Calculations with MN15-L in VASP are used to identify which of 8 crystals that contain titanium reaches a density of states near the Fermi level of 1.02 states/eV per atom, within 0.03 states/eV per atom, by taking the candidates one at a time. The structures used here were not relaxed with the same method but had been relaxed beforehand with r2SCAN.

For each candidate, the mean atomic mass is known in advance, as shown in the following table.

```
candidate         mean atomic mass (u)
TiPt (P4/nmm)                    121.5
TiPd (Pmma)                       77.1
TiMo2SiC4 (P3m1)                  39.5
TiO (P-62m)                       31.9
TiAu (P4/nmm)                    122.4
Ti2N (I4_1/amd)                   36.6
TiPd (P4/nmm)                     77.1
TiHg (P4/nmm)                    124.2
```

Since earlier results for crystals that contain titanium show that a higher mean atomic mass mostly goes with a higher density of states near the Fermi level, the mean atomic mass of each candidate serves as a guide in choosing which one to try. We start with Ti2N, for which the calculation gives 0.37 states/eV per atom. Being below the target, the result points toward a higher mean atomic mass, so we calculate TiPt (121.5 u) and find 1.02 states/eV per atom. Because this result meets the target of 1.02 states/eV per atom within the tolerance, this crystal is the one the search was after.